**Mean nearest-neighbour distance of VO2 (rutile) and the thickness of a film with (100) faces required for a given value**

The mean nearest-neighbour distance of VO2 (rutile) is to be brought to 1.825 Å, within 0.001 Å, by adjusting the thickness of a film with (100) faces. Each run is a PBEsol calculation in the unnamed code. The settings open to calculation are restricted to 4.5, 6.8, 9.1 and 11.3 Å.

The first calculation, at 11.3 Å, yields 1.840 Å. At the extreme setting used first, the value was too high. This leaves only the settings on one side to be tried. The run at 6.8 Å gives 1.822 Å. Since the results at 6.8 Å and 11.3 Å bracket the target, 9.1 Å, which lies between the two, is tried next and gives 1.825 Å. That result lies within the tolerance, and the search is complete.

For reference, the runs are set out below in the order in which they were made.

| thickness (Å) | mean nearest-neighbour distance (Å) |
|---|---|
| 11.3 | 1.840 |
| 6.8 | 1.822 |
| 9.1 | 1.825 |